We seek the biaxial strain in the (0001) plane at which BiBr3 (P6_322) attains a density of 6.02 g/cm³ to within 0.01 g/cm³, determining it through LDA calculations in VASP. Only the settings -4.5, -3, -1.5 and 0 % are accessible to the calculations, which restricts the comparison to these points.

At 0 %, the initial calculation yields 5.88 g/cm³. The result so far was too low, and since stretching a crystal usually lowers its density, the next run used −3 %, which gave 6.02 g/cm³. The result is therefore close enough to the target, and the search concluded after two runs.